## Search of crystals of space group I4/mmm for a wanted mean nearest-neighbour distance

Among 8 crystals of space group I4/mmm, one with a mean nearest-neighbour distance of 2.482 Å, within 0.020 Å, was to be found. Candidates were calculated one at a time with SevenNet-l3i5 in SevenNet.

The mean atomic mass is already known for every candidate and is listed below:

```json
[
  {"candidate": "TiGa3", "mean atomic mass (u)": 64.3},
  {"candidate": "Na2Ta2S5O", "mean atomic mass (u)": 58.4},
  {"candidate": "Ba2Sr2P2O", "mean atomic mass (u)": 75.4},
  {"candidate": "Pd2BC2", "mean atomic mass (u)": 49.5},
  {"candidate": "FeNi2", "mean atomic mass (u)": 57.7},
  {"candidate": "Ba3Zr2Te7", "mean atomic mass (u)": 124.0},
  {"candidate": "YRu2P2", "mean atomic mass (u)": 70.6},
  {"candidate": "Sc2TeO2", "mean atomic mass (u)": 49.9}
]
```

Among crystals of space group I4/mmm, earlier results indicate that the mean nearest-neighbour distance is mostly larger where the mean atomic mass is higher. This served as a guide in the search.

The search was started with Ba2Sr2P2O, which gave 2.823 Å.

The result exceeded the target, and FeNi2, whose mean atomic mass was 57.7 u, was chosen for its lower mean atomic mass. It gave 2.486 Å.

The target of 2.482 Å is met within the tolerance, so this crystal is the one that was sought.